Among 13 crystals that contain cadmium, the aim was to find one with a band gap of 1.10 eV within 0.07 eV. The band gap was calculated for one candidate at a time with PW91 in GPAW 26.7.0. The mean atomic mass was already known for every candidate and is listed below.

| candidate | structure | mean atomic mass (u) |
|---|---|---|
| CdS | wurtzite | 72.2 |
| CdPb2Se3 | P-3m1 | 127.3 |
| TaCdSe2 | P-6m2 | 112.8 |
| CdPbTeSe | Pmm2 | 131.5 |
| Cd2SeS | P-4m2 | 84.0 |
| CdAl2O4 | spinel | 32.9 |
| CdSe | wurtzite | 95.7 |
| Zn3CdSe4 | Amm2 | 78.1 |
| ZrCdN2 | R-3m | 57.9 |
| CdTe | wurtzite | 120.0 |
| ZnCd3Se4 | P3m1 | 89.8 |
| ZrCd2 | cubic Laves | 105.3 |
| ZnCd2SeS2 | P3m1 | 72.2 |

The choice was guided by earlier results for crystals that contain cadmium, in which a higher mean atomic mass mostly went with a smaller band gap. The initial candidate, CdAl2O4, gave a band gap of 2.71 eV. The next candidate, CdSe, was chosen for its higher mean atomic mass of 95.7 u, because the previous value was too high. It gave 0.52 eV. A linear estimate from the two most recent results put the target near a mean atomic mass of 79.1 u. The closest remaining candidate was Zn3CdSe4, with 78.1 u, which yielded 0.95 eV. As the last result was too low, the search moved to a lower mean atomic mass and took CdS (72.2 u), giving 1.08 eV. This crystal met the requirement, and the search ended after four runs.